**Setting the lattice parameter b of Ga4Sb3P (Amm2) by adjusting the share of Ga replaced by In**

Which share of Ga replaced by In brings the lattice parameter b of Ga4Sb3P (Amm2) to 8.70 Å, within 0.03 Å? MACE-MPA-0 calculations in MACE give the answer. Runs are possible only at 0, 25, 50, 75 and 100 %.

A first run at 50 % yields 8.76 Å. The result is too high. To find the direction, a second run is made at 25 %, which gives 8.69 Å. That meets the target: at 25 %, the result is 8.69 Å, after two runs. Exactly 8.70 Å would lie at about 28.6 %, interpolated between runs.